## Adjusting biaxial strain in the plane normal to [001] to reach a target energy above the undeformed crystal in PbSe (rock salt)

Target for this search: an energy above the undeformed crystal of 17 meV/atom for PbSe (rock salt), within 1 meV/atom, set by choosing the biaxial strain in the plane normal to [001]. The runs are done with r2SCAN in the unnamed code. At present, the calculations can be carried out at -3, -2.5, -2, -1.5, -1 and -0.5 % only.

A first run at -1 % comes out at 3 meV/atom. Our value at this stage is too low, and the energy rises as the crystal is deformed further. The next setting is therefore -1.5 %, with a result of 6 meV/atom. The last change moved toward the target without reaching it, and -2.5 %, further on, gives 17 meV/atom. The search is complete after three runs, since the value meets the tolerance.